Share of Ga replaced by B required for a given lattice parameter a of AlGa2In2Sb5 (C222_1)

Question: at which share of Ga replaced by B does the lattice parameter a of AlGa2In2Sb5 (C222_1) reach 6.161 Å, within 0.010 Å? Calculations with PET-OMat-S in UPET 0.3.1 are used to answer it. Runs are possible only at the following settings: 0, 25, 50, 75 and 100 %.

At 50 %, the first calculation yields 6.188 Å. Since the value is too high and its dependence on the setting is not yet known, a second run is made at 25 %. It gives 6.278 Å. The last step moved the value away from the target. The next run is at 75 %, on the other side, and gives 6.115 Å. No available setting meets the target. The neighbouring settings 50 % and 75 % give results on either side of 6.161 Å, both outside the tolerance. Closest is 50 %, with 6.188 Å. Linear interpolation between the two places the target at about 59 %.